## Finding the strain along [001] under uniaxial stress at which FeNiPt2 (P4/mmm) reaches the wanted transverse strain

We want to know at which strain along [001] under uniaxial stress the transverse strain of FeNiPt2 (P4/mmm) comes to 0.74 %, give or take 0.07 %. The calculations were done with SevenNet-0 in SevenNet 0.13.0. Keep in mind that we can run it at -2, -1, +1 and +2 %, and at no other setting.

The first setting tried was +1 %, and it gave -0.35 %. The value so far is too low. Since a crystal that is stretched in one direction usually shrinks across it, the next setting belongs on the side that corrects this, so I tried -1 %, which gives 0.36 %.

A straight line through the last two runs reaches the target at about -2.1 %. The nearest setting available is -2 %, which gave 0.73 %. That meets the target within the tolerance, so there was no need to go further. In all, the search used three runs.